### Which biaxial strain in the (001) plane gives GaBP2 (P-4m2) the wanted density

The question for GaBP2 (P-4m2) is which biaxial strain in the (001) plane gives a density of 3.77 g/cm³ within 0.01 g/cm³. Runs with PBEsol in VASP 6.6.1 settle it. The setting can take the values 0, +1, +2 and +3 %, and runs at intermediate settings are not possible.

A first run at 0 % yields 3.82 g/cm³. So far the result is too high. It is known that stretching a crystal usually lowers its density. This points to +1 % as the next setting, which yields 3.77 g/cm³. With this, the target is met and the search is complete.